Among 11 crystals that contain niobium, a crystal with a maximum zone-centre phonon frequency without LO shift of 238 cm⁻¹, to within 30 cm⁻¹, was sought. Candidates were calculated one after another with MACE-MPA-0, using MACE. Previously calculated values of the mean nearest-neighbour distance for the candidates were as follows.

```
candidate,mean nearest-neighbour distance (Å)
ZrNb2H4 (I4_1/a),1.99
NbMo7 (Im-3m),2.75
Hf3NbN4 (P4/mmm),2.22
NbSi2BiO8 (I-4m2),1.76
Ta4NbW3C4 (Pm),2.15
HfTiNbN3 (Imm2),2.18
TaNb2P3 (P-3m1),2.46
Ta5NbFe2S12 (P321),2.37
Hf5NbN6 (C2/m),2.23
ScNb2InO8 (P2),1.97
K3TaNb2O9 (Cm),2.10
```

Among crystals that contain niobium, a larger mean nearest-neighbour distance had been found mostly to go with a lower maximum zone-centre phonon frequency without LO shift in earlier results. The search made use of this trend.

1. For Ta5NbFe2S12, the first candidate, the calculated maximum zone-centre phonon frequency without LO shift was 379 cm⁻¹.
2. The value lay above the target, so the search moved to a larger mean nearest-neighbour distance. For TaNb2P3, with 2.46 Å, the calculation gave 343 cm⁻¹.
3. A linear estimate based on the last two results gave a mean nearest-neighbour distance of about 2.72 Å. The candidate NbMo7, with 2.75 Å, was closest and resulted in 252 cm⁻¹.

This result identified the crystal that had been sought, after three runs.